For HfB2 (P6/mmm), the aim was to find the share of Hf replaced by Nb at which the Debye temperature reaches 760.87 K, to within 8.00 K. The calculations were made with PET-OMAD-S in UPET 0.3.1. As it stands, we can compute results at 0, 25, 50, 75 and 100 % and at no other settings.

I began at 0 %, which gave 654.61 K. 50 % was tried next, because the first run, made at the end of the range of settings, gave a value that was too low and left candidates on one side only. It gave 725.06 K.

Drawing a straight line through the last two results, one arrives at about 75 %. The closest setting available is 75 %, and it gave 761.40 K. As this is within the tolerance, no further runs were needed. The search took three runs in total.